This search goes through 12 crystals that contain cadmium one at a time, calculating the Debye temperature with revPBE+D3(BJ) in CP2K 2026.2, until one reaches 223.5 K within 3.0 K.

Known values of mean atomic mass for all candidates:

| candidate | mean atomic mass (u) |
|---|---|
| MgCdO2 (P4/mmm) | 42 |
| CdTe (zinc blende) | 120 |
| Cd2HgSe2S (I-4m2) | 103 |
| Zn2Cd3SeS4 (R3m) | 68 |
| CdSe (zinc blende) | 96 |
| Cd3Hg2SeS4 (R3m) | 95 |
| Cd4Te3Se (P-43m) | 114 |
| Cd2SeS (P-4m2) | 84 |
| Cd2TeSe (P-4m2) | 108 |
| Cd4TeSe3 (P-43m) | 102 |
| Cd5TeSe4 (I-4m2) | 101 |
| Cd2HgTe2Se (I-4m2) | 127 |

As a guide: in earlier results for crystals that contain cadmium, a higher mean atomic mass usually came with a lower Debye temperature. First up is Cd4TeSe3, which gives 149.2 K. The value falls short, so we pick Cd2SeS, with a lower mean atomic mass of 84 u. Result: 177.2 K. Below target, hence a candidate with a lower mean atomic mass: Zn2Cd3SeS4, with 68 u, giving 223.9 K. With 223.9 K for Zn2Cd3SeS4, the target of 223.5 K is met, and the search ends after three runs.